This study seeks the biaxial strain in the (001) plane that brings the Fermi velocity of EuTe (rock salt) to 1.605 ×10⁵ m/s, within 0.007 ×10⁵ m/s, by means of r2SCAN calculations with VASP 6.6.1. The available runs are restricted to settings of -3, -2, -1 and 0 %.

The first run, at 0 %, gives 1.514 ×10⁵ m/s.

A result that is too low at the outermost setting leaves only one direction open. The subsequent run therefore used -2 %, for which the value was 1.604 ×10⁵ m/s. This falls within the tolerance, and the search is accordingly concluded.